The density of Li3Bi (Fm-3m) is to be brought to 5.254 g/cm³, with a tolerance of 0.006 g/cm³, by varying the strain along [111] under uniaxial stress. All values are obtained from PBEsol calculations in GPAW 26.7.0. Calculations can be carried out at the following settings only: -2.25, -1.5, -0.75 and 0 %.

A first run is made at 0 %, and a value of 5.138 g/cm³ is obtained. It is known that stretching a crystal usually lowers its density. With the current value too low, the setting is therefore moved to -0.75 %, and 5.176 g/cm³ is obtained. The linear estimate from the last two runs is about -2.29 %. Since -2.25 % is the nearest available setting, it is chosen, and it gives 5.253 g/cm³. This is within the tolerance, and the search is ended.